### Locating the biaxial strain in the (010) plane at which ScTi3C4 (Cmmm) attains a given strain normal to the plane

We seek the biaxial strain in the (010) plane at which the strain normal to the plane of ScTi3C4 (Cmmm) equals 1.46 % to within 0.10 %. The calculations use PBEsol as implemented in Quantum ESPRESSO. Runs are limited to -3, -1.5, +1.5 and +3 %, and no intermediate settings are available.

A first calculation is made at +1.5 % and gives -0.67 %.

Physically, a crystal that is stretched in a plane usually gets thinner across it. As the value so far is too low, the next run was made with -1.5 %, which yields 0.70 %.

The last two results define a straight line that meets the target at about -3.2 %. At -3 %, the nearest setting available, the value is 1.41 %.

The deviation from the target is now within the tolerance. In all, three runs were made.